### Adjusting biaxial strain in the (10-10) plane to reach a target strain normal to the plane in TaN (P-62m)

At which biaxial strain in the (10-10) plane does TaN (P-62m) have a strain normal to the plane of -1.09 %, to within 0.10 %? Calculations with PBEsol in SIESTA 5.4.2 are used to answer this. Runs are possible only at the following settings: -1.5, -0.75, +0.75 and +1.5 %.

A first run at -1.5 % comes out at 1.08 %. The value so far is too high. Because a crystal that is stretched in a plane usually gets thinner across it, the next run uses -0.75 %, which gives 0.53 %. The linear estimate through the last two points is about +1.46 %. At +1.5 %, the nearest setting available, the result is -1.02 %. That is close enough to -1.09 %, and the search stops after three runs.

For reference, all runs carried out so far are collected here in the order they were made.

| strain (%) | normal strain (%) |
|---|---|
| -1.5 | 1.08 |
| -0.75 | 0.53 |
| 1.5 | -1.02 |